Among 11 crystals that contain indium, I want the one whose shear modulus comes to 100 GPa within 4 GPa. The shear modulus is calculated with SevenNet-l3i5+D3(BJ) in SevenNet 0.13.0, candidate by candidate.

Earlier calculations give the following formation energy for the candidates:

```
candidate	structure	formation energy (eV/atom)
GaIn5As6	Cm	-0.19
In4Se3S	Pm	-0.52
In4Se3S	P3m1	-0.51
YSc2In2N5	R3m	-1.15
GaIn5Sb5As	Cm	-0.06
ScGaInN3	Pm	-0.73
Al3InO6	Cm	-2.66
AlInO3	Cm	-2.21
GaInS3	R32	-0.63
Sc3AlInN5	Cm	-1.45
Na2InH4IO4	P4/nmm	-1.34
```

In earlier results for crystals that contain indium, formation energies and shear moduli mostly move in opposite directions, a higher formation energy with a lower shear modulus. That guides which candidate I try. Run 1 is Sc3AlInN5, giving 118 GPa. That is above the target. I move to a higher formation energy and take YSc2In2N5 (-1.15 eV/atom), which gives 101 GPa. This is the crystal I was looking for, and the search ends after two runs.